To find the biaxial strain in the (0001) plane at which GaAs (wurtzite) has an in-plane stress of 1.0 GPa (within 0.2 GPa), I ran Tersoff calculations in LAMMPS. Runs are restricted to the following settings: -1.5, -0.75, +0.75 and +1.5 %.

At +1.5 %, the first calculation gives 2.0 GPa. So far the value is too high. The next setting follows from the fact that more stretching needs more tensile stress, which points to -0.75 %. Its result is -1.1 GPa. From the last two runs, a linear estimate lands at about +0.77 %. At +0.75 %, the closest setting available, the result is 1.0 GPa. That meets the target of 1.0 GPa: at +0.75 % the value is 1.0 GPa, after three runs in total.